Protocol: selecting one of the crystals of four elements by its transverse speed of sound

Which of 12 crystals of four elements has a transverse speed of sound of 4.444 km/s, within 0.100 km/s? I calculate the transverse speed of sound candidate by candidate with PBEsol in VASP. I use the known mean atomic mass of each candidate, given in this table:

| candidate | mean atomic mass (u) |
|---|---|
| Nb2VCN2 (Amm2) | 46.1 |
| KLaTi2O6 (Fm-3m) | 37.0 |
| MgHgTeSe (P3m1) | 107.9 |
| Al2GaInO6 (Cm) | 33.5 |
| LaSc2S4Cl (P4/mmm) | 49.1 |
| Mg2TiSiO6 (Cm) | 22.1 |
| Cs2NaYF6 (Fm-3m) | 49.2 |
| Mg3HgSe2S2 (Pmm2) | 61.9 |
| GaB5As3P3 (P3m1) | 36.8 |
| SrMg2InSn (I4mm) | 74.0 |
| Cs2CuAuO2 (C2/m) | 93.1 |
| BaNbPO2 (P4/mmm) | 58.6 |

I guide the choice by a trend seen in earlier results for crystals of four elements: those with a higher mean atomic mass mostly have a lower transverse speed of sound.

I begin with Cs2CuAuO2 and obtain a transverse speed of sound of 1.042 km/s. The last value is too low. I continue with GaB5As3P3, whose mean atomic mass of 36.8 u is lower, and get 4.508 km/s. That matches the target of 4.444 km/s within the tolerance, and I stop after two runs.